## Finding a target Debye temperature among crystals of space group Cmm2

Which of 13 crystals of space group Cmm2 has a Debye temperature of 578.96 K, within 20.00 K? I calculate the Debye temperature with PET-OMAD-S in UPET 0.3.1, one candidate at a time. Earlier calculations give the volume per atom for each candidate, as listed here.

\begin{tabular}{lr}
\hline
candidate & volume per atom (Å³) \\
\hline
Al2In2SbP3 & 24.76 \\
Si5Sn2Pb & 25.40 \\
V2WMoSi8 & 12.94 \\
Mg3Sb2As2P2 & 26.29 \\
TaNbW2O8 & 11.42 \\
Si3Ge2SnC2 & 16.25 \\
AlGa3Sb2As2 & 25.64 \\
TiVW2O8 & 10.53 \\
YNbV5Sn6 & 18.47 \\
In2B2SbP3 & 19.10 \\
Zn3CdTe2Se2 & 26.55 \\
ZnCd3Te2Se2 & 29.52 \\
BaAl2Ga2 & 22.25 \\
\hline
\end{tabular}

In earlier results for crystals of space group Cmm2, the volume per atom and the Debye temperature mostly move in opposite directions: a larger volume per atom usually means a lower Debye temperature. I let this guide the search.

Starting with YNbV5Sn6, I find 397.32 K.

This is too low, so I take a crystal with a smaller volume per atom next: TaNbW2O8, whose volume per atom is 11.42 Å³. It gives 517.85 K.

The result is below the target. I therefore choose TiVW2O8, with a smaller volume per atom of 10.53 Å³, and get 582.34 K.

I have found my crystal. TiVW2O8 comes to 582.34 K, after three runs in total.